### Selection of a crystal by formation energy from crystals that contain molybdenum

The task was to identify which of 12 crystals that contain molybdenum has a formation energy of -0.63 eV/atom within 0.03 eV/atom. The formation energy was computed successively for individual candidates with PBEsol in GPAW 26.7.0.

The following table gives the known mean atomic mass of each candidate.

```
candidate          mean atomic mass (u)
Ti3Mo3Si5 (Cm)                       52
CrMoC (I-4m2)                        53
Li2MoGeS6 (R3)                       37
Sr2CaMoO6 (Fm-3m)                    41
Mn5Ir2Mo (Amm2)                      94
MnMoS3 (P2_1/m)                      49
MoC (P6_3/mmc)                       54
NbMoSiC (Pmm2)                       57
TaMo3 (Pm-3n)                       117
Cu2RuMo (P4/mmm)                     81
Ta3WMo2 (Amm2)                      153
MoSnSe4 (I-4)                        88
```

For crystals that contain molybdenum, earlier results indicate that the formation energy is mostly higher where the mean atomic mass is higher. The search made use of this relation.

1. The search started with Mn5Ir2Mo, whose formation energy comes out as -0.13 eV/atom.
2. As the result exceeds the target, we turned to a crystal with a lower mean atomic mass, namely NbMoSiC (57 u), which yields -0.15 eV/atom.
3. Since the result is too high, Li2MoGeS6, whose mean atomic mass is lower at 37 u, was calculated next, giving -0.61 eV/atom.

This crystal thus satisfies the target of -0.63 eV/atom within the tolerance and is the one sought.